### Density of WSi2 (I4/mmm) as a function of strain along [100] under uniaxial stress

This entry determines the strain along [100] under uniaxial stress at which the density of WSi2 (I4/mmm) reaches 9.93 g/cm³, within 0.01 g/cm³, using MACE-MPA-0 calculations in MACE. Calculations are available only at the following settings: -3, -2, -1 and 0 %.

At -3 %, the starting point, the result is 9.98 g/cm³.
The value so far is too high. Since stretching a crystal usually lowers its density, the next setting is -2 %, on the side this points to. It gives 9.93 g/cm³.
That result meets the target of 9.93 g/cm³ within the tolerance, so no further runs are needed.